### Finding the strain along [0001] under uniaxial stress at which Fe2Co3Pt (P-3m1) reaches a target transverse strain

At what strain along [0001] under uniaxial stress does Fe2Co3Pt (P-3m1) reach a transverse strain of 0.256 %, within 0.050 %? Calculations with PET-OMat-S in UPET can answer that, as follows. Only the following settings can be run: -2.4, -1.2, +1.2 and +2.4 %.

A first run at +2.4 % comes out at −0.470 %. So far the result is too low, and because a crystal that is stretched in one direction usually shrinks across it, the search moves to +1.2 %. That run gives −0.236 %.

Fitting a straight line to the last two runs gives roughly −1.3 %. Taking the nearest available setting, −1.2 %, the result is 0.227 %. That is within tolerance of the target, so the search stops here.